Adjusting strain along [1-100] under uniaxial stress to reach a target uniaxial stress in NiO2 (CdI2 type)

This section finds the strain along [1-100] under uniaxial stress at which the uniaxial stress of NiO2 (CdI2 type) comes to 5.62 GPa, within 0.60 GPa, using calculations with r2SCAN+rVV10 in VASP. Calculations are available only at -1.6, -0.8, +0.8 and +1.6 %.

The calculation at -1.6 %, the first in the series, gives -5.71 GPa. So far the value is too low. It is known that more stretching needs more tensile stress, and this points to +0.8 % as the next setting. The calculation there gives 2.79 GPa. The last two runs, joined by a straight line, point to about +1.60 %. The nearest setting on offer is +1.6 %. It gives 5.51 GPa. This meets the target of 5.62 GPa within the tolerance, which ends the search.